### Finding a target mean nearest-neighbour distance among crystals that contain rhodium

Among 10 crystals that contain rhodium, the task is to find one with a mean nearest-neighbour distance of 2.588 Å, within 0.020 Å. Candidates were run with MACE-MPA-0 in MACE 0.3.16, one by one. The candidates are listed below together with their mean atomic mass, which was already available.

| candidate | structure | mean atomic mass (u) |
|---|---|---|
| HfAlCoRh | P4mm | 91.83 |
| Fe3RhN | Pm-3m | 56.89 |
| Ca4RhIrO8 | C2/m | 41.67 |
| Co3RhSi4 | R3 | 49.01 |
| CeRh2As2 | P4/nmm | 99.16 |
| Rh2S3 | R-3c | 60.40 |
| LiRh | WC type | 54.92 |
| Al3Rh2Ir | P-3m1 | 79.83 |
| Co2Rh2Ru | I4/mmm | 84.95 |
| CuRh2Se4 | spinel | 83.61 |

The choice is guided by earlier results for crystals that contain rhodium. In these, crystals with a higher mean atomic mass mostly also have a larger mean nearest-neighbour distance.

1. Starting with Ca4RhIrO8, the calculated mean nearest-neighbour distance is 2.089 Å.
2. That is too low, so a crystal with a higher mean atomic mass comes next: Co2Rh2Ru, with a mean atomic mass of 84.95 u. It gives 2.578 Å.

This crystal meets the target of 2.588 Å and is the one we wanted. The search took two runs.